# The biaxial strain in its plane at which GeSnSe2 (single layer) reaches a target film height

We determine the biaxial strain in its plane at which GeSnSe2 (single layer) has a film height of 8.097 Å. The tolerance is 0.006 Å. Calculations use LDA as implemented in VASP. Calculations are available only at 0, +1.2, +2.4 and +3.6 %.

Our first run uses 0 % and returns 8.213 Å. The first run used a setting at one end of the range and gave a value that is too high. Only settings on one side remain. The next run therefore uses +1.2 %, which gives 8.174 Å.

A linear estimate places the target near +3.6 %. The closest available setting is +3.6 %. The run gives 8.094 Å. The target, 8.097 Å, is thus met within the tolerance. In total the search took three runs.